We look among 10 crystals that contain yttrium for one with a Young's modulus of 224 GPa, to within 9 GPa. Each candidate is calculated separately with PBEsol in the unnamed plane-wave code.

From earlier calculations, the mean nearest-neighbour distance of each candidate is already known:

| candidate | structure | mean nearest-neighbour distance (Å) |
|---|---|---|
| Gd3YSc4O12 | Pm | 2.113 |
| YInO3 | R32 | 2.176 |
| YSc3InN5 | R3m | 2.272 |
| YBiSeO2 | Cmcm | 2.445 |
| Y3Sc2InAs6 | P3m1 | 2.785 |
| YPd2Si2 | I4/mmm | 2.525 |
| YSc2InAs4 | I4/mmm | 2.791 |
| YZrN2 | R-3m | 2.314 |
| Y3Sc2InP6 | P3m1 | 2.709 |
| Y2Sc5InN8 | P4/mmm | 2.274 |

Earlier results for crystals that contain yttrium show that those with a larger mean nearest-neighbour distance mostly have a lower Young's modulus. We use this to guide the choice of the next candidate.

The calculation for Y3Sc2InP6, our first candidate, returns 128 GPa.

That is below the target, so the next candidate should have a smaller mean nearest-neighbour distance: YBiSeO2, whose mean nearest-neighbour distance is 2.445 Å. It gives 92 GPa.

The rule of thumb failed for YBiSeO2, whose result moved away from the target. Mean nearest-neighbour distance is only part of the picture, and the search goes on. To bring the value up toward the target, we try a smaller mean nearest-neighbour distance. YInO3, at 2.176 Å, gives 158 GPa.

Too low. We move to a crystal with a smaller mean nearest-neighbour distance, namely Gd3YSc4O12 (2.113 Å), which gives 220 GPa.

That result is within the tolerance, so this crystal is the one sought.